At which thickness of a film with (110) faces does the minimum direct gap of ThSiO4 (I4_1/amd) reach 4.170 eV, within 0.020 eV? Calculations with LDA in VASP 6.6.1 answer this. Geometries were relaxed with r2SCAN in a preceding step. Calculations can be run at 5, 7.6, 10.1 and 12.6 Å and at no other settings.

The first run, at 10.1 Å, gives 4.121 eV. The value is too low. With only one run the direction is unknown, so the next run probes 7.6 Å and gives 3.996 eV. The direction was wrong. A run at 12.6 Å, on the other side, gives 4.182 eV. This is within the tolerance, so the search ends.